## ZnCd2Te3 (Cm): adjusting strain along [001] under uniaxial stress to reach a required volume per atom

We seek the strain along [001] under uniaxial stress for which the calculated volume per atom of ZnCd2Te3 (Cm) equals 33.67 Å³ within 0.01 Å³. All runs use BLYP+D3 in SIESTA. The admissible settings are -1, -0.5, 0, +0.5 and +1 %, and no values between them are computed.

The first run, at 0 %, gives 33.77 Å³.

The value so far is too high. Since stretching a crystal usually gives it more volume, the next setting is -1 %, which gives 33.67 Å³.

The result lies within the tolerance of the target value, and the search stops after two runs.